Here the task is to find, among 10 crystals of space group Pm-3m, a crystal with a transverse speed of sound of 1.658 km/s, within 0.100 km/s. The transverse speed of sound is calculated in VASP 6.6.1 with PBEsol, candidate by candidate. For each candidate the volume per atom is already known from earlier work of this kind and appears in the table that follows.

```
candidate  volume per atom (Å³)
Li4ClF3                   10.51
ZnCu3O4                    9.28
Zr3TaC4                   12.21
CsRb3F4                   23.32
Y3MgO                     21.81
La3ScAs4                  26.69
Sn4Te3Se                  29.83
Cr3GaO                    10.84
Cs4HF3                    27.03
Cs3LiBr4                  42.69
```

Among crystals of space group Pm-3m, a larger volume per atom has mostly gone together with a lower transverse speed of sound in earlier results, and the choice of candidates follows this trend.

The first candidate is Cs3LiBr4, whose transverse speed of sound comes out as 1.327 km/s. Too low a result calls for a smaller volume per atom. The choice falls on Cs4HF3, whose volume per atom is 27.03 Å³, and it gives 1.506 km/s. A linear estimate from the last two results places the target near a volume per atom of 13.73 Å³. The closest remaining candidate is Zr3TaC4, at 12.21 Å³, which yields 4.725 km/s. The last two results, joined by a straight line, point to a volume per atom of about 26.33 Å³. The next candidate is La3ScAs4, whose volume per atom of 26.69 Å³ comes closest, and it gives 2.685 km/s. Taken together, the results and the rule that guided the search place the wanted crystal at a volume per atom between 26.69 Å³ and 27.03 Å³. None of the candidates not yet computed falls in this interval, so the search ends without a match. The closest result is that of Cs4HF3, at 1.506 km/s.